Worked solution: matching the mean nearest-neighbour distance of PaIr3 (Cu3Au type) by choice of biaxial strain in the (001) plane

Problem: at which biaxial strain in the (001) plane does the mean nearest-neighbour distance of PaIr3 (Cu3Au type) reach 2.8755 Å, within 0.0010 Å? I answer this with r2SCAN calculations in the unnamed code. For the calculations, I am limited to -2.4, -1.2, 0, +1.2 and +2.4 %.

My first calculation is at 0 %, and the result is 2.8731 Å. So far the value is too low. From physics, stretching a crystal usually moves its atoms apart. I therefore continue with +2.4 %, and the result is 2.8785 Å. A linear estimate from the last two runs puts the target at about +1.1 %. I use the nearest setting, +1.2 %, and obtain 2.8756 Å. That is within tolerance: +1.2 % gives 2.8756 Å. I made three runs to get here.